Choosing the pressure for a target minimum direct gap in Na2Se (antifluorite)

The task is to find the pressure at which the minimum direct gap of Na2Se (antifluorite) reaches 2.20 eV, within 0.01 eV. We answer this with PBEsol calculations in Quantum ESPRESSO 7.5. Runs can only be done at the following settings: 0, 0.5, 1 and 2 GPa.

The first setting is 0 GPa, which gives 2.01 eV. The first run used the setting at one end of the range, and its result was too low. That leaves only the settings on one side, so the next run uses 0.5 GPa, which gives 2.06 eV. A linear estimate from the last two runs points to about 1.90 GPa. We take 2 GPa, the closest available setting, and get 2.20 eV. That is close enough to 2.20 eV, and the search ends after three runs.